The biaxial strain in the (001) plane at which the volume per atom of Mg2Sn (antifluorite) equals 26.18 Å³ within 0.05 Å³ is sought. Calculations are carried out with PBEsol in VASP. Only the settings -1, 0, +1 and +2 % are available for runs.

The search is started at 0 %, where 25.53 Å³ is found.

The value obtained so far is too low. Since stretching a crystal usually gives it more volume, the next run is made with +2 %, which gives 26.16 Å³.

The target is thereby met within the tolerance, so no further runs are made.